# Search of crystals that contain oxygen by density

Among 8 crystals that contain oxygen, which one has a density of 7.0 g/cm³, within 0.2 g/cm³? Calculations with SevenNet-l3i5 in SevenNet check one candidate at a time.

For every candidate, the mean atomic mass is already available:

```
candidate  structure  mean atomic mass (u)
MgTiSnO5      Cmc2_1                  33.9
BaZrO3      P6_3/mmc                  55.3
HfTi2O6         C222                  41.1
AlGaAu2O4      P-3m1                  69.3
NaSr2AuO4     P4/mmm                  57.4
AlPO4         P3_121                  20.3
MgZnGe2O4       P3m1                  37.4
SbO2            C2/c                  51.3
```

Earlier results for crystals that contain oxygen help here. In these, the density is mostly higher when the mean atomic mass is higher.

Start with MgZnGe2O4. The result is 4.3 g/cm³.

This is too low, so we need a higher mean atomic mass. NaSr2AuO4 has 57.4 u. Its result is 6.2 g/cm³.

The last two results give a straight line. The target lies at a mean atomic mass of about 65.8 u. Of the candidates left, AlGaAu2O4 is closest (69.3 u). It gives 9.6 g/cm³.

Result: no crystal found. The runs so far and the search rule place the mean atomic mass between 57.4 u and 69.3 u. No untried candidate lies in that range. The closest value came from NaSr2AuO4, with 6.2 g/cm³.